### Matching a wanted effective electron mass among crystals that contain germanium

This section looks for one among 12 crystals that contain germanium with an effective electron mass of 0.49 mₑ, within 0.02 mₑ. Candidates are calculated one at a time with PBE in PySCF 2.15.1. These calculations start from structures relaxed with PBEsol.

Earlier calculations give the band gap for every candidate. They are listed below.

| candidate | structure | band gap (eV) |
|---|---|---|
| Ti2GeSnO8 | Immm | 1.5 |
| Cs2GePbI6 | Fm-3m | 0.7 |
| CsGeBrCl2 | P4/mmm | 0.4 |
| Si3GePb2C6 | P31m | 1.4 |
| ZrGeO4 | P4/nbm | 3.5 |
| Zr2SiGeO8 | Pm | 2.3 |
| ZrGeO4 | Cmmm | 1.3 |
| SiGeSn2O8 | Cmmm | 1.3 |
| GeSnSeS3 | P1 | 1.8 |
| Si2Ge | P-3m1 | 0.6 |
| Si3Ge2PbC6 | P31m | 1.9 |
| GeTe | R3m | 0.4 |

Earlier work on crystals that contain germanium gives a rule. A larger band gap mostly means a larger effective electron mass. The search follows this rule.

The first candidate is Cs2GePbI6. Its effective electron mass comes out as 0.11 mₑ.

Since this is too low, Si3Ge2PbC6 is chosen next. Its band gap, 1.9 eV, is larger. It gives 0.40 mₑ.

By a linear estimate, the target needs a band gap of about 2.3 eV. Among the remaining crystals, Zr2SiGeO8 is closest (2.3 eV). It gives 0.50 mₑ.

This crystal fits. Three runs were made in all.